Task: among 15 films with (100) faces, find one with a minimum direct gap of 2.534 eV, within 0.100 eV. I compute one candidate at a time, using PBEsol in the unnamed code. I start from the mean nearest-neighbour distances calculated earlier for each candidate.

| candidate | crystal structure | film | mean nearest-neighbour distance (Å) |
|---|---|---|---|
| VSbO4(100) | I-4m2 | 3.9 Å | 1.80 |
| ZnCd2S3(100) | C2 | 18.0 Å | 2.38 |
| CuAsS(100) | Pnma | 5.6 Å | 2.22 |
| SiGeN2O(100) | P2_1 | 4.8 Å | 1.66 |
| Ra4Ba6Sr5S15(100) | – | 11 Å, Ra at the surface | 2.99 |
| Zn5Se2S3(100) | C2 | 4.3 Å | 2.24 |
| KAgSb2S4(100) | C2 | 17.1 Å | 2.51 |
| KAuS(100) | Cmcm | 9.4 Å | 2.59 |
| ZrSO(100) | P4/nmm | 10.7 Å | 2.29 |
| Ga2O3(100) | Pbcn | 7.4 Å | 1.89 |
| Sr2TaGaO6(100) | I4/m | 5.5 Å | 1.98 |
| GaInO3(100) | C2/m | 6.4 Å | 1.91 |
| LaTaO4(100) | I-4m2 | 8.0 Å | 1.99 |
| Al2Ga3Sb4As(100) | Imm2 | 8.6 Å | 2.59 |
| GaInAg2Se4(100) | I-4 | 12.0 Å | 2.45 |

Previous results for films with (100) faces link mean nearest-neighbour distance and minimum direct gap. Those with a larger mean nearest-neighbour distance mostly have a smaller minimum direct gap, and I choose on that basis.

1. Starting with Al2Ga3Sb4As(100): 0.486 eV.
2. Too low a result was obtained, and the next candidate, Ga2O3(100), was picked for its smaller mean nearest-neighbour distance of 1.89 Å. Its result is 2.533 eV.

So this is the one, and I stop here.